Goal: one of 12 crystals that contain gallium with a lattice thermal conductivity at 300 K of 26.6 W/(m K), within 2.0 W/(m K). Candidates are calculated singly with PBEsol in the unnamed plane-wave code.

The table below lists the mean atomic mass of each candidate, which is already known.

| candidate | mean atomic mass (u) |
|---|---|
| Ga2In5N7 (R3m) | 58.0 |
| Al3GaInSb5 (R3m) | 87.4 |
| Ga7Sb2As4P (R3m) | 75.9 |
| GaIn2SbAs2 (P3m1) | 95.2 |
| GaAlAs2 (P3m1) | 61.6 |
| AlGa4Sb5 (I-4m2) | 91.5 |
| Ga2In2Bi3As (Pmm2) | 133.9 |
| AlGaInAs3 (Imm2) | 72.7 |
| Ga2In2AsP3 (Pmm2) | 67.1 |
| Al2Ga2SbP3 (Amm2) | 51.0 |
| GaN (P4_2/mnm) | 41.9 |
| Ga3AsP2 (P-4m2) | 57.7 |

The choice follows what earlier results show for crystals that contain gallium, namely that the lattice thermal conductivity at 300 K tends to fall as the mean atomic mass rises.

First I calculate Ga7Sb2As4P and get 16.8 W/(m K). Since this falls short, the next candidate should have a lower mean atomic mass. I choose Ga2In2AsP3, at 67.1 u, and get 25.7 W/(m K). The result lies within the tolerance, so this crystal is the one sought.